Biaxial strain in the (001) plane as a control on the mean nearest-neighbour distance of AlGa2As3 (Imm2)

We search for the biaxial strain in the (001) plane that brings the mean nearest-neighbour distance of AlGa2As3 (Imm2) to 2.4508 Å, with a tolerance of 0.0020 Å. Each run uses LDA in CP2K 2026.2. Only the settings -2, -1, 0, +1 and +2 % are available for runs.

At +1 %, the first calculation yields 2.4419 Å.

It is known that stretching a crystal usually moves its atoms apart. The value so far is too low, so the next run uses +2 %, with a result of 2.4504 Å. The deviation from the target of 2.4508 Å is within the tolerance, so no further runs are needed.